Among 12 crystals that contain phosphorus, one with a formation energy of −0.75 eV/atom is wanted. Results within 0.03 eV/atom count as a match. The formation energy comes from PBE calculations in VASP 6.6.1, done for one candidate after another.

The table below lists the volume per atom of each candidate. These values come from earlier calculations.

| candidate | structure | volume per atom (Å³) |
|---|---|---|
| Ga4SbAsP2 | R3m | 23.8 |
| AlInB2P4 | R3m | 17.3 |
| Mn5NiP4 | Cmc2_1 | 11.8 |
| Zr2Fe12P7 | P-6 | 11.6 |
| Al2In3Sb4P | R3m | 31.8 |
| SiGeSn4P8 | Pm | 26.3 |
| Ca2SbPS6 | Fm-3m | 22.3 |
| GaInAsP | P-4m2 | 25.0 |
| AlGa3In2P6 | Cm | 22.6 |
| HoNi4P2 | P4_2/mnm | 12.8 |
| AlIn5As4P2 | Cm | 27.4 |
| Ga4SbAs4P | Cm | 25.0 |

The choice of candidate follows earlier results. For crystals that contain phosphorus, the volume per atom and the formation energy mostly rise together. The first candidate is SiGeSn4P8. Its formation energy comes out as 0.19 eV/atom. Since the value is too high, the search moves to a smaller volume per atom. The next candidate is Zr2Fe12P7, with 11.6 Å³. It gives −0.76 eV/atom. This crystal meets the target. No further candidates need to be checked.